Take Ga4SeS3 (P3m1). We change its strain along [1-100] under uniaxial stress until the minimum direct gap is 1.422 eV, within 0.020 eV. The calculations are PBE+D3(BJ), done in VASP 6.6.1. The catch is that runs exist for -2.4, -1.2, 0, +1.2 and +2.4 % and for nothing in between.

The first run is at 0 %. It gives 1.326 eV.
We are below the target. To learn which way to move, we run at +1.2 %. The result is 1.215 eV.
Draw a straight line through the last two runs. It hits the target at about −1.0 %. The nearest setting we can use is −1.2 %, and it gives 1.428 eV.
That result falls inside the tolerance. The search ends here, with three runs in total.